The question was which of these 17 crystals of two elements has a mean nearest-neighbour distance of 2.024 Å, give or take 0.050 Å. I ran the candidates one by one with LDA in CP2K 2026.2.

For guidance I used the mean atomic mass, which is known for all of them:

| candidate | structure | mean atomic mass (u) |
|---|---|---|
| Al4O3 | P2_1/m | 22.3 |
| CdSe | P3_121 | 95.7 |
| Si11Sn | P3m1 | 35.6 |
| InBi | Immm | 161.9 |
| ZnS | wurtzite | 48.7 |
| GeO2 | rutile | 34.9 |
| CoGe | P2_13 | 65.8 |
| TiSi2 | fluorite | 34.7 |
| YAl3 | Cu3Au type | 42.5 |
| GaAs | R-3m | 72.3 |
| Ge3N4 | P6_3/m | 39.1 |
| ZnS | zinc blende | 48.7 |
| Hg2Ge | antifluorite | 157.9 |
| CaTe | rock salt | 83.8 |
| SnC | WC type | 65.4 |
| MoSb | WC type | 108.9 |
| ZrO2 | Pca2_1 | 41.1 |

For crystals of two elements, earlier results show a clear trend. A higher mean atomic mass usually means a larger mean nearest-neighbour distance. So I picked candidates with that in mind.

The first run was for Ge3N4. It gave a mean nearest-neighbour distance of 1.812 Å.

The value was too low, so the next candidate needed a higher mean atomic mass. SnC has 65.4 u. Its result was 2.410 Å.

The result was above the target. So I went to a lower mean atomic mass and chose ZrO2 (41.1 u). That gave 2.053 Å.

This one fits, so I stopped here.